# Search among films that contain indium for a given electron affinity

The question is which of 9 films that contain indium has an electron affinity of 3.94 eV, within 0.05 eV. The electron affinity is calculated with PBEsol in the unnamed code, one candidate after the other.

The following table gives the known band gap of the candidates. All values are from earlier calculations.

| candidate | crystal structure | film | band gap (eV) |
|---|---|---|---|
| AlGaInSb2P(110) | C222_1 | 5.7 Å | 0.66 |
| Li2ScInO4(100) | I-4m2 | 10.6 Å | 2.62 |
| Ga2In3As2P3(11-20) | R3m | 4.1 Å | 1.65 |
| YSc3InN5(110) | I4mm | 6.9 Å | 0.85 |
| AlIn2BN4(100) | I-4 | 11.4 Å | 0.37 |
| ScInSe2(11-20) | R3m | 3.8 Å | 1.69 |
| AlGaIn2As4(010) | Cm | 4.2 Å | 1.58 |
| InBiO3(11-20) | R3c | 11.7 Å | 2.13 |
| In2AsN(11-20) | R3m | 3.9 Å | 1.33 |

The choice follows a trend seen in earlier results for films that contain indium. When the band gap is larger, the electron affinity is mostly smaller.

The search begins with Ga2In3As2P3(11-20), which gives 3.70 eV. Below the target, so we move to a smaller band gap. In2AsN(11-20) has 1.33 eV and gives 3.93 eV. The search is complete. This is the crystal it was looking for.